Which of the titanium vacancies has the wanted defect formation energy?

In this exercise we search among 9 titanium vacancies for one whose defect formation energy is 5.363 eV within 0.300 eV. Each candidate is calculated in turn with PBE in Quantum ESPRESSO 7.5. We start from what earlier calculations have already established, namely the outward shift of the neighbours of each candidate, given in the table that follows.

| candidate | crystal structure | defect | mean outward shift of neighbours (Å) |
|---|---|---|---|
| ZrTi7N4 | Amm2 | Ti vacancy (site 3 of 4), cell of 23 atoms | 0.075 |
| TiO | P-62m | Ti vacancy (3-fold site), cell of 35 atoms | 0.024 |
| TiTa3C4 | Pm-3m | Ti vacancy, cell of 31 atoms | 0.057 |
| TiWSi2 | Imm2 | Ti vacancy, cell of 31 atoms | -0.067 |
| ZrTi2Pb3O9 | Pmm2 | Ti vacancy, cell of 29 atoms | 0.341 |
| TiAl4Cu | I-4m2 | Ti vacancy, cell of 23 atoms | -0.012 |
| TiTaAl6 | P4/mmm | Ti vacancy, cell of 31 atoms | -0.012 |
| TiIrO4 | Pmmm | Ti vacancy (site 1 of 2), cell of 23 atoms | 0.177 |
| HfTi3N4 | R-3m | Ti vacancy (site 2 of 2), cell of 31 atoms | 0.079 |

Among titanium vacancies, earlier results show that a larger outward shift of the neighbours mostly goes with a higher defect formation energy. This trend helps us decide which candidate to try next.

Beginning with the Ti vacancy in ZrTi2Pb3O9, we find 12.439 eV. Since the result is too high, we choose the Ti vacancy in HfTi3N4, whose outward shift of the neighbours of 0.079 Å is smaller. The calculation gives 2.973 eV. If the last two results are joined by a straight line, the target falls at an outward shift of the neighbours of about 0.145 Å. The remaining candidate closest to this is the Ti vacancy in TiIrO4, with 0.177 Å, and we find 10.810 eV. Having completed three runs, we can state the outcome of the exercise. The rule of the search, read against the results obtained, requires an outward shift of the neighbours between 0.079 Å and 0.177 Å if the crystal is to reach 5.363 eV. Since none of the remaining candidates has an outward shift of the neighbours in that range, the search stops here without a match, the nearest result being 2.973 eV for the Ti vacancy in HfTi3N4.